# Locating the pressure at which Al (fcc) attains a required Drude plasma energy

We sought the pressure at which the Drude plasma energy of Al (fcc) reaches 12.319 eV, within 0.007 eV, using PBE calculations in VASP. Runs are available at 0, 3, 6, 9 and 12 GPa and at no other settings.

The initial setting of 0 GPa results in 12.471 eV.

Since the first run was made at an extreme setting and the value obtained was too high, the remaining settings all lie on one side. Of these, 3 GPa is the next, and it gives 12.443 eV.

The last step went in the right direction but not far enough, so the next run was made further on, at 6 GPa. It gives 12.402 eV.

A linear estimate based on the last two points places the target near 12.1 GPa. We therefore ran at 12 GPa, the closest setting available, and obtained 12.323 eV.

As this falls within the tolerance, the search stops, having taken four runs in total.